The mean nearest-neighbour distance is to be 2.64 Å, within 0.04 Å, for one of 12 crystals that contain aluminium. Candidates are calculated singly with SCAN, using VASP. The mean atomic mass, already known for each candidate, is listed below.

```
candidate            mean atomic mass (u)
Al3BN4 (Cm)                          18.5
Al3SbAsP (P3m1)                      51.4
Sc2AlInO6 (P-6m2)                    32.8
AlAs (wurtzite)                      51.0
LaAl2 (cubic Laves)                  64.3
ZrAl3 (Cu3Au type)                   43.0
HfAl2PbO6 (P4/mmm)                   53.6
Al2NiRh (Heusler)                    53.9
NbAlO4 (P-4m2)                       30.6
AlCo (CsCl type)                     43.0
ScAl3N4 (Cm)                         22.7
AlGaO3 (I4/mcm)                      28.9
```

In earlier results for crystals that contain aluminium, the mean atomic mass and mean nearest-neighbour distance mostly rise together, a higher mean atomic mass going with a larger mean nearest-neighbour distance. This shapes the choice.

Candidate 1 is Al3BN4, with a mean nearest-neighbour distance of 1.73 Å. The result is too low, so a crystal with a higher mean atomic mass comes next: LaAl2, with a mean atomic mass of 64.3 u. It gives 3.04 Å. The linear estimate for the mean atomic mass is about 50.3 u. The nearest candidate left is AlAs (wurtzite) (51.0 u), giving 2.45 Å. A linear estimate from the last two results gives a mean atomic mass of roughly 55.3 u. The closest remaining candidate is Al2NiRh, at 53.9 u, which gives 2.52 Å. After four runs, the search ends without a match. The results and the guiding rule place the wanted mean atomic mass between 53.9 u and 64.3 u, but no remaining candidate lies within these bounds. Closest was Al2NiRh, with 2.52 Å.